**Finding the biaxial strain in the (001) plane that gives ReMoTe2S2 (Imm2) a chosen in-plane stress**

We look for the biaxial strain in the (001) plane that brings the in-plane stress of ReMoTe2S2 (Imm2) to −0.31 GPa, with a tolerance of 0.07 GPa, using SevenNet-0 calculations in SevenNet 0.13.0. The set of available settings is limited to -1.6, -0.8, +0.8 and +1.6 %.

A first run at −1.6 % yields −0.75 GPa. The current value is too low, and more stretching needs more tensile stress. This points towards +0.8 %, where the result is 0.34 GPa.

From a straight line through the two most recent points, the target lies near −0.63 %. At −0.8 %, the nearest available setting, the result is −0.35 GPa. That is within the tolerance, so the search finishes after three runs.

For reference, all of the runs are collected in the following table in the order they were made.

```json
[
  {"strain (%)": -1.6, "in-plane stress (GPa)": -0.75},
  {"strain (%)": 0.8, "in-plane stress (GPa)": 0.34},
  {"strain (%)": -0.8, "in-plane stress (GPa)": -0.35}
]
```